Here's the question. At what pressure does the volume per atom of B6P (R-3m) reach 8.53 Å³, within 0.01 Å³? We answer it with PBE calculations in VASP. We can't pick any setting we like. We can run at 0, 1.5, 3 and 6 GPa, and only there.

First run: 0 GPa. Result: 8.78 Å³. So far the value is too high. We know that pressure lowers the volume per atom. So the next setting is 1.5 GPa. It gives 8.71 Å³. Put a straight line through those two points. The target sits at roughly 5.4 GPa. We run 6 GPa, the nearest setting, and get 8.53 Å³. That is inside the tolerance. We end the search after three runs.